Runs with AM05 in VASP are to find the pressure at which the change in volume per atom of Ni2Ir2SiGe3 (Pm) is −3.98 %, within 0.30 %. Runs are possible only at 4, 8, 12 and 16 GPa.

At 4 GPa the result is −2.09 %.

Value too high at the extreme setting of the first run. That leaves settings on one side only. Next: 8 GPa, giving −4.02 %.

This is within tolerance, and the search ends after two runs.